The target is a Debye temperature of 810.6 K, within 20.0 K. There are 12 crystals that contain titanium to choose from. Candidates are calculated one by one, using PBEsol in the unnamed plane-wave code. We start from known values. Earlier calculations give the mean nearest-neighbour distance of all candidates, listed here.

| candidate | structure | mean nearest-neighbour distance (Å) |
|---|---|---|
| Ti6AlNi | Pm-3 | 2.494 |
| Ti2SiGeO8 | I-4m2 | 1.733 |
| Mg2TiSiO6 | R3 | 1.856 |
| TiV2CN2 | P-6m2 | 2.080 |
| Cs4TiGeCl12 | R-3m | 2.611 |
| Ti3C2N | P-3m1 | 2.121 |
| BaNaTi2O6 | P4/mmm | 2.120 |
| Ti3Mo3C2N4 | P-3m1 | 2.150 |
| TiCuRu2 | P4/mmm | 2.582 |
| TiNiGe | half-Heusler | 2.422 |
| TiMoN | I4_1md | 2.037 |
| TiTaSi | P-62m | 2.555 |

Among crystals that contain titanium, a larger mean nearest-neighbour distance mostly goes with a lower Debye temperature. Earlier results show this. We use it to pick the next candidate.

First comes BaNaTi2O6. Its result is 651.8 K.

The value is too low. The next crystal, Mg2TiSiO6, has a smaller mean nearest-neighbour distance: 1.856 Å. It gives 799.9 K.

This is the crystal we were looking for.